## Setting the volume per atom of ScTaGe2O6 (Fm-3m) by varying the pressure

Calculations with PBE in VASP are used to find the pressure at which the volume per atom of ScTaGe2O6 (Fm-3m) equals 12.99 Å³ within 0.02 Å³. Runs are restricted to 0, 1.5, 3 and 4.5 GPa, and the search is confined to these settings.

Starting at 0 GPa, the result is 13.10 Å³. It is known that pressure lowers the volume per atom. Because the current value is too high, the next run used 1.5 GPa and obtained 12.98 Å³. Since the result is within the tolerance, the search ends.